## Screening of crystals of space group I4/mmm that contain gold for a target mean nearest-neighbour distance

Which of 13 crystals of space group I4/mmm that contain gold has a mean nearest-neighbour distance of 2.5266 Å, within 0.0200 Å, is determined by calculating the mean nearest-neighbour distance for one candidate at a time with MACE-MPA-0 in MACE. For every candidate, the mean atomic mass is available in advance, as listed here.

| candidate | mean atomic mass (u) |
|---|---|
| Ba3Au2O6 | 82 |
| YAu2 | 161 |
| Ag5Au4 | 147 |
| MgAu2 | 139 |
| YAu2Si2 | 108 |
| Au3Pd | 174 |
| Cs2InAuBr6 | 106 |
| V8Au | 67 |
| Mn2Au | 102 |
| LiAu8 | 176 |
| AlCu5Au2 | 92 |
| Hf2Au | 185 |
| InAuSn | 144 |

Among crystals of space group I4/mmm that contain gold, a higher mean atomic mass has mostly gone with a larger mean nearest-neighbour distance in earlier results. The choice of candidate is guided by this. A value of 2.9343 Å is calculated for the first candidate, Ag5Au4. As the last value lies above the target, V8Au, with a lower mean atomic mass of 67 u, follows. It yields 2.5390 Å. This result is close enough to 2.5266 Å, and the crystal is taken as the one sought. In total, two runs were made.